Tuning SiO2 (rutile) to a target volume per atom by way of the pressure

Target: a volume per atom of 7.23 Å³ for SiO2 (rutile), within 0.01 Å³, to be reached by adjusting the pressure. Runs use non-SCC DFTB in DFTB+. We can run at 0, 4, 8 and 16 GPa, nothing in between.

A first calculation at 0 GPa yields 7.48 Å³. Next run: 8 GPa, chosen because the value is too high and pressure lowers the volume per atom. It gives 7.35 Å³.

A linear estimate from the last two runs points to about 15.4 GPa. The closest available setting, 16 GPa, gives 7.23 Å³. This is within the tolerance, so the search ends.